### KMgSb (P4/nmm): finding the share of Sb replaced by P that gives a wanted lattice parameter c

The aim here is to find the share of Sb replaced by P at which KMgSb (P4/nmm) has a lattice parameter c of 7.721 Å, to within 0.030 Å. The runs were done with PET-OMAD-S in UPET. Calculations are available only at the following settings: 0, 25, 50, 75 and 100 %.

The search begins at 25 %, which gives 8.071 Å. Too high so far, and one point is not enough to choose a direction. The second run, at 50 %, gives 7.920 Å. A straight-line estimate through the last two runs lands at about 83 %. Since 75 % is the nearest available setting, that was run next, giving 7.737 Å. This is within the tolerance of the target, so the search stops here after three runs.